Which of 13 crystals of four elements has a minimum direct gap of 3.19 eV, within 0.10 eV? We calculate the minimum direct gap one candidate at a time with SCAN in VASP. The following table collects the mean nearest-neighbour distance of the candidates from earlier calculations.

\begin{tabular}{lr}
\hline
candidate & mean nearest-neighbour distance (Å) \\
\hline
BaTa2Bi2O9 (I4/mmm) & 2.11 \\
Mg2Sb3AsO12 (Cmm2) & 1.93 \\
MgScNO (P4/mmm) & 2.18 \\
Sc3Al2GaN6 (Cm) & 1.96 \\
CaTaNO2 (P4mm) & 2.01 \\
CaZrAl2O6 (P4/mmm) & 1.96 \\
YbMg2BiSb (P3m1) & 2.95 \\
LuYAl2O6 (P-3m1) & 1.92 \\
KScSiO4 (P6\_3) & 1.85 \\
SrAlGeH (P3m1) & 2.12 \\
YScGa2N4 (I-4) & 2.03 \\
YAlAsP (R3m) & 2.48 \\
TiAl2PbO6 (P4/mmm) & 1.96 \\
\hline
\end{tabular}

Among crystals of four elements, a larger mean nearest-neighbour distance mostly goes with a smaller minimum direct gap, according to earlier results. The search uses this to pick candidates.

The first candidate is YAlAsP, and its minimum direct gap comes out at 1.97 eV. The result is too low, so we move to a crystal with a smaller mean nearest-neighbour distance: MgScNO, with 2.18 Å. It gives 1.25 eV. The result for MgScNO moves away from the target, against the rule of thumb, so mean nearest-neighbour distance does not decide everything. We continue the search. We are below the target and move to a smaller mean nearest-neighbour distance: KScSiO4, at 1.85 Å, yields 4.81 eV. A linear estimate from the last two results suggests a mean nearest-neighbour distance of roughly 2.00 Å. The closest remaining candidate is CaTaNO2, with 2.01 Å, whose calculation yielded 2.73 eV. To bring the value up, we take LuYAl2O6, a crystal with a smaller mean nearest-neighbour distance of 1.92 Å. The result is 4.60 eV. The last value lies above the target, so the next candidate needs a larger mean nearest-neighbour distance. We choose Sc3Al2GaN6 (1.96 Å), which gives 3.17 eV. The result identifies this crystal as the one sought, which completes the search.